Task: find the share of Se replaced by Te at which the lattice parameter a of Zn3HgSe4 (Cm) reaches 16.35 Å, within 0.06 Å. Calculations with PET-MAD-S 1.6 in UPET answer this. Runs are possible only at 0, 25, 50, 75 and 100 %.

A first calculation at 0 % returns 15.21 Å. Run one took an extreme setting and fell short. Settings on one side are all that is left. Trying 50 % gives 15.80 Å. The last two results, joined by a straight line, point to about 97 %. At 100 %, the closest setting, the value is 16.34 Å. Close enough to 16.35 Å. The search stops after three runs.